# Search among crystals of three elements for a given refractive index

Aim: find which of 9 crystals of three elements has a refractive index of 2.000, within 0.050. The refractive index is calculated with PBEsol in VASP, one candidate at a time.

Known values of band gap from earlier calculations are given in the table for each candidate.

<table>
<tr><th>candidate</th><th>band gap (eV)</th></tr>
<tr><td>GaAgO2 (P6_3/mmc)</td><td>0.7</td></tr>
<tr><td>ZnBeS2 (R3m)</td><td>2.7</td></tr>
<tr><td>NbRuAs (half-Heusler)</td><td>0.3</td></tr>
<tr><td>TiGe3O8 (C2/m)</td><td>1.7</td></tr>
<tr><td>LiAlC (P6_3/mmc)</td><td>1.9</td></tr>
<tr><td>ScNbO4 (I-4m2)</td><td>2.1</td></tr>
<tr><td>LuGaO3 (Cm)</td><td>2.6</td></tr>
<tr><td>LuAl3N4 (P3m1)</td><td>2.8</td></tr>
<tr><td>SiGeO4 (P2_12_12)</td><td>3.3</td></tr>
</table>

Earlier results for crystals of three elements show a trend. Those with a larger band gap mostly have a lower refractive index. This guides the choice of candidates.

The search starts with NbRuAs. Result: 4.719. The result is too high. Next is a crystal with a larger band gap: SiGeO4, with 3.3 eV. It gives 1.992. This is the crystal we were looking for. No further candidate is needed.